## Search over share of Nb replaced by Ta for a wanted lattice parameter c of NbAlO4 (Cmmm)

This search looked for the share of Nb replaced by Ta that brought the lattice parameter c of NbAlO4 (Cmmm) to 2.9753 Å, with a tolerance of 0.0004 Å, using PBEsol in VASP. Calculations could be carried out only at 0, 25, 50, 75 and 100 %.

At 25 %, the first run gave 2.9773 Å. As the value exceeded the target and one run could not show the direction, a second run was made at 75 %. It returned 2.9814 Å. Following a straight line through the last two points, the target was expected at about 1 %. The next run, at 0 %, gave 2.9752 Å. This value was accepted as within the tolerance, which ended the search.